**A target electron affinity among films that contain titanium**

This part of the data set looks for a crystal among 10 films that contain titanium whose electron affinity is 1.405 eV, to within 0.100 eV. Candidates are calculated one after the other with LDA+U in SIESTA. Structural relaxation was done in a separate, earlier step with PBEsol, and the values here were computed on the resulting structures. Values of the band gap for all candidates, taken from earlier calculations, appear in the following table.

| candidate | crystal structure | film | band gap (eV) |
|---|---|---|---|
| Sr2HfTiO6(100) | I4/m | 5.6 Å | 3.9 |
| HfTiO4(110) | Pmc2_1 | 10.7 Å | 3.4 |
| ZrTiO4(100) | Pmma | 7.8 Å | 2.8 |
| MgTiO3(11-20) | R-3 | 7.6 Å | 3.1 |
| MgTi2O5(001) | Cmcm | 10.0 Å | 2.6 |
| TiSiO4(100) | Cmmm | 9.4 Å | 1.0 |
| Ti2O3(100) | Pnma | 3.9 Å | 0.5 |
| TiGeO4(010) | Cmmm | 9.6 Å | 1.0 |
| TiO2(001) | Pbcn | 9.8 Å | 2.8 |
| Sr2ZrTiO6(100) | I4/m | 11.2 Å | 3.3 |

Among films that contain titanium, earlier results indicate that a larger band gap mostly goes with a smaller electron affinity, so the search was steered by the band gap of each candidate.

The search begins with Sr2ZrTiO6(100), and the calculation gives 2.921 eV.

That result is too high, so the next candidate is a crystal with a larger band gap: Sr2HfTiO6(100), whose band gap is 3.9 eV. It gives 1.430 eV.

That result matches the target of 1.405 eV, so this crystal is the one that was sought.